Our task is to find the biaxial strain in the (100) plane at which Ba2Zn3As2O2 (I4/mmm) has a density of 6.09 g/cm³, within 0.03 g/cm³. Calculations with PET-MAD-S 1.6, run in UPET, will answer it. Only the settings -3, -1.5, 0, +1.5 and +3 % are open to calculation, and no values in between can be tried.

The search opens with a run at 0 %, which gives 6.28 g/cm³. So far the value is too high. Physics gives a clear hint here: stretching a crystal usually lowers its density. Following that hint, we move to +1.5 % and obtain 6.16 g/cm³.

A linear estimate from the last two runs puts the target near +2.4 %. The nearest setting we can use is +3 %, and it gives 6.03 g/cm³. Linear interpolation between +1.5 % and +3 % suggests the target of 6.09 g/cm³ would be reached at about +2.3 %, but that is not one of the available settings. Neither +1.5 % nor +3 % lands within the tolerance. The closer one is +3 %, which gives 6.03 g/cm³.

To keep track of the procedure, the table below shows every run in turn, from the first to the last.

| strain (%) | density (g/cm³) |
|---|---|
| 0 | 6.28 |
| 1.5 | 6.16 |
| 3 | 6.03 |